This section reports on a search for the strain along [0001] under uniaxial stress at which GaInP2 (P3m1) attains a mean nearest-neighbour distance of 2.421 Å, with a tolerance of 0.001 Å. All runs use r2SCAN in VASP. The available settings are limited to -1, 0, +1 and +2 %, and calculations at intermediate values are not possible.

The initial run was made at 0 % and produced 2.413 Å.

The value obtained so far is too low. Since stretching a crystal usually moves its atoms apart, the next run was made at +2 %, which gives 2.429 Å.

On a straight-line estimate through the last two results, the target lies at about +1.0 %. The next run was therefore made at +1 %, the nearest possible setting, and gave 2.421 Å.

The tolerance is met, and the search is accordingly closed.

The table below gives the complete record of runs, arranged in the order in which they were made.

```
strain (%)	mean nearest-neighbour distance (Å)
0	2.413
2	2.429
1	2.421
```